Goal: a lattice parameter a of 5.226 Å (tolerance 0.002 Å) for Sc2AlInO6 (R3), by adjusting the pressure. Method: WC in SIESTA. Calculations can be carried out at 0, 2, 4 and 6 GPa and at no other setting.

At 6 GPa, the first result was 5.213 Å. The value so far is too low. Since pressure usually shortens the lattice parameters, I moved to 2 GPa, which gave 5.241 Å. From a straight line through the last two runs I expected the target near 4.1 GPa. The run at 4 GPa, the nearest setting, gave 5.226 Å. The result lies within the tolerance of the target, so no further runs are needed.